The search concerned AlCo2Pt (Pmmm): at which biaxial strain in the (100) plane would its density be 11.76 g/cm³, within 0.02 g/cm³? It was carried out with PBEsol in VASP. No settings other than -1.6, -0.8, 0, +0.8 and +1.6 % could be used for the runs.

A first run was made at 0 %. It gave 11.52 g/cm³.
So far the result had been too low. It is known that stretching a crystal usually lowers its density. The search therefore moved to -1.6 %, and this gave 11.76 g/cm³.
The result was therefore close enough to the target of 11.76 g/cm³, and no further runs were made.